# AlGa2As2P (C2): reaching a target band gap by varying the biaxial strain in the (001) plane

We want to find the biaxial strain in the (001) plane at which the band gap of AlGa2As2P (C2) reaches 1.754 eV, within 0.020 eV. To answer this, we run HSE06@PBE calculations in GPAW. The crystal structures were not relaxed with the same method. That step had already been done with PBEsol. Only the following settings can be computed: 0, +0.75, +1.5 and +2.25 %.

A first run at +1.5 % gives a value of 1.865 eV.

Since the result is too high and one run does not show which way to move, a second run follows at +0.75 %. It yields 1.968 eV.

If we draw a straight line through the last two results, it meets the target near +2.31 %. We therefore run at +2.25 %, the closest available setting, and obtain 1.758 eV.

The result is within the tolerance of the target value, so no further runs are needed. In total the search took three runs.